The task: among 12 films that contain germanium, find one whose band gap is 1.39 eV, within 0.20 eV. We run r2SCAN in the unnamed plane-wave code for one crystal at a time. The table below lists the mean nearest-neighbour distance for every candidate, taken from earlier calculations.

```json
[
  {"candidate": "Ge3N4(0001)", "crystal structure": "P6_3/m", "film": "4.6 Å", "mean nearest-neighbour distance (Å)": 1.780},
  {"candidate": "TaGe2(0001)", "crystal structure": "P6_222", "film": "13.5 Å", "mean nearest-neighbour distance (Å)": 2.596},
  {"candidate": "LiGeBO4(100)", "crystal structure": "I-4", "film": "4.5 Å", "mean nearest-neighbour distance (Å)": 1.563},
  {"candidate": "W2SiGe(11-20)", "crystal structure": "P-6m2", "film": "7.8 Å", "mean nearest-neighbour distance (Å)": 2.494},
  {"candidate": "HgGeS(11-20)", "crystal structure": "P3m1", "film": "5.3 Å", "mean nearest-neighbour distance (Å)": 2.512},
  {"candidate": "ZrGeO4(100)", "crystal structure": "C2/m", "film": "11.2 Å", "mean nearest-neighbour distance (Å)": 1.853},
  {"candidate": "SrGeF6(110)", "crystal structure": "Fm-3m", "film": "8.9 Å", "mean nearest-neighbour distance (Å)": 1.868},
  {"candidate": "SrCoGe2O6(001)", "crystal structure": "C2/c", "film": "7.9 Å", "mean nearest-neighbour distance (Å)": 1.831},
  {"candidate": "Y2CoNiGe(100)", "crystal structure": "–", "film": "8 Å, Co at the surface", "mean nearest-neighbour distance (Å)": 2.520},
  {"candidate": "LuNi2Ge2(100)", "crystal structure": "I4/mmm", "film": "4.0 Å", "mean nearest-neighbour distance (Å)": 2.358},
  {"candidate": "LaCo2Ge(11-20)", "crystal structure": "R-3m", "film": "4.0 Å", "mean nearest-neighbour distance (Å)": 2.289},
  {"candidate": "In2GeTe(110)", "crystal structure": "I-42d", "film": "4.5 Å", "mean nearest-neighbour distance (Å)": 2.678}
]
```

Earlier results give us a rule of thumb for films that contain germanium. When the mean nearest-neighbour distance is larger, the band gap is mostly smaller. This guides which candidate we try.

First candidate: SrCoGe2O6(001). Its band gap is 1.80 eV. This is too high, so we go to a crystal with a larger mean nearest-neighbour distance. That is SrGeF6(110), with 1.868 Å. Its result is 5.56 eV. SrGeF6(110) moved us away from the target. The mean nearest-neighbour distance alone does not decide the result. The search continues. We are above the target. So we look for a larger mean nearest-neighbour distance. In2GeTe(110), at 2.678 Å, gives 1.52 eV. That is close enough to 1.39 eV. This crystal is the one we wanted.